At which pressure does the volume per atom of Sn (diamond) reach 32.05 Å³, within 0.20 Å³? Calculations with GFN1-xTB in tblite answer this. Each candidate setting must come from this list: 0, 2, 4 and 6 GPa.

A first calculation at 6 GPa yields 31.60 Å³.

The current value is too low. It is known that pressure lowers the volume per atom, so the search shifts to 4 GPa and finds 32.40 Å³. Between 4 GPa and 6 GPa, which are adjacent settings, the result passes through 32.05 Å³ somewhere, but neither setting lands close enough. 4 GPa gets nearest, at 32.40 Å³. A straight-line estimate places the crossing at about 4.9 GPa.